We search for the biaxial strain in the (001) plane that brings the density of LaAlO3 (cubic perovskite) to 6.602 g/cm³ ± 0.020 g/cm³. All runs use LDA in Quantum ESPRESSO 7.5. Only the settings -2, -1, 0, +1 and +2 % can be used.

At 0 %, the first run gives 6.772 g/cm³. So far the value is too high. We know that stretching a crystal usually lowers its density. The search therefore moves to +2 % and obtains 6.599 g/cm³. The result meets the target of 6.602 g/cm³ within the tolerance. The search ends after two runs.